## Searching crystals of three elements for a target minimum direct gap

Which of 11 crystals of three elements has a minimum direct gap of 1.490 eV, within 0.200 eV? We calculate the minimum direct gap one candidate at a time with PBE in ABINIT.

The table below lists the volume per atom for every candidate, taken from earlier calculations.

| candidate | volume per atom (Å³) |
|---|---|
| Al3SbAs2 (P3m1) | 25.631 |
| SrHfO3 (Imma) | 13.893 |
| MgZnO2 (R-3m) | 9.860 |
| TiGeO3 (cubic perovskite) | 11.673 |
| Mg3ZnO4 (Cm) | 12.223 |
| MgSiO3 (R3c) | 8.616 |
| Al3GaO6 (R3) | 9.034 |
| CdSnSe2 (P3m1) | 34.011 |
| AlInAs2 (R3m) | 26.426 |
| BaLiBi (P-6m2) | 34.025 |
| KYS2 (R-3m) | 26.192 |

For crystals of three elements, earlier results suggest a simple guide: a larger volume per atom usually comes with a smaller minimum direct gap.

The search begins with Al3GaO6, which gives 4.602 eV. That is too high, so the next candidate should have a larger volume per atom: KYS2, with 26.192 Å³. It gives 3.039 eV. Since the result is above the target, we pick a crystal with a larger volume per atom, namely CdSnSe2 (34.011 Å³). It gives 1.359 eV. That matches the target of 1.490 eV, so this is the crystal we were looking for, found after three runs.